The aim of this experiment is to find the biaxial strain in the (010) plane at which Co5Cu3 (Fmm2) has a density of 8.975 g/cm³, with a tolerance of 0.008 g/cm³. The runs use SevenNet-0 in SevenNet. Calculations are available only at the following settings: -1.5, -1, -0.5 and 0 %.

We begin at 0 %, which yields 8.863 g/cm³. So far the result is too low. It is known that stretching a crystal usually lowers its density. The search therefore continues with -0.5 %, and the calculation returns 8.918 g/cm³. A linear estimate from the last two points puts the target near -1.02 %, so the run is made at -1 %, the closest setting available, and gives 8.974 g/cm³. The result lies close enough to the target of 8.975 g/cm³, and the search stops after three runs.

All runs of this procedure are summarised in the following table, in chronological order.

| strain (%) | density (g/cm³) |
|---|---|
| 0 | 8.863 |
| -0.5 | 8.918 |
| -1 | 8.974 |